This search looks through 11 crystals that contain thorium for a maximum zone-centre phonon frequency without LO shift of 117.7 cm⁻¹, within 10.0 cm⁻¹. I ran PBEsol calculations in VASP for one candidate after another. Earlier calculations provide the volume per atom for all candidates. I list them here.

| candidate | structure | volume per atom (Å³) |
|---|---|---|
| ThO2 | fluorite | 14.334 |
| Th2TeN2 | I4/mmm | 21.335 |
| ThAu2 | P6/mmm | 21.922 |
| ThSb | CsCl type | 27.682 |
| ThSn3 | Cu3Au type | 25.806 |
| ThNi2Si2 | I4/mmm | 15.499 |
| ThPdSn | half-Heusler | 25.204 |
| ThCd2 | P6/mmm | 24.501 |
| ThAl2 | P6/mmm | 22.809 |
| ThZn2 | P6/mmm | 20.675 |
| ThAs | CsCl type | 23.447 |

To choose among the candidates, I rely on earlier results for crystals that contain thorium, which show that those with a larger volume per atom mostly have a lower maximum zone-centre phonon frequency without LO shift.

I started with Th2TeN2 and obtained 542.7 cm⁻¹.

The result is above the target. Next came ThSb, with a larger volume per atom of 27.682 Å³, which gave 123.0 cm⁻¹.

This is the crystal the search was meant to find, and no further candidates need checking.